At which share of Zn replaced by Cd does the lattice parameter b of Zn3WN4 (Pmn2_1) reach 5.638 Å, within 0.020 Å? Calculations with r2SCAN in VASP answer this. We can compute the crystal only at 0, 16.7, 66.7, 83.3 and 100 %.

We start at 83.3 % and obtain 5.987 Å. That is too high, and one run does not show which way to go, so we try 100 %. It gives 6.098 Å. Drawing a straight line through the two latest points puts the target near 31 %. At 16.7 %, the nearest setting we can use, the value is 5.732 Å. Still short of the target, we push on to 0 %, which returns 5.647 Å. The value falls inside the tolerance around the target, which ends the search after four runs.